The question for this part of the work was at what pressure the volume per atom of YAs (rock salt) comes to 24.732 Å³, within 0.060 Å³. We answered it with r2SCAN calculations in VASP. The calculations could only be carried out at 0, 1.5, 3 and 4.5 GPa, so the answer has to be read from these settings.

At 4.5 GPa, the first calculation returned 23.503 Å³.

Since pressure lowers the volume per atom, and the value found so far was too low, the search shifted to 3 GPa, where the result was 23.873 Å³.

A straight line through the last two runs reaches the target at about -0.5 GPa. The nearest available setting is 0 GPa, and the run there gave 24.708 Å³.

The result matches the target of 24.732 Å³ within the tolerance, and with three runs made the search was finished.